We need the pressure that brings the lattice parameter a of HgCdTe2 (P-4m2) to 4.5057 Å, within 0.0060 Å. Runs are made with PBEsol in GPAW. The run grid is fixed at 0, 1, 2, 3 and 4 GPa. Points between these settings cannot be run.

First run, at 4 GPa: 4.4783 Å.

The last result was too low. The next step follows because pressure usually shortens the lattice parameters. It is 2 GPa, which gives 4.5300 Å.

The last two points, joined by a straight line, hit the target near 2.9 GPa. Next run: 3 GPa. Result: 4.5028 Å.

That meets the target of 4.5057 Å within the tolerance. No further runs are needed.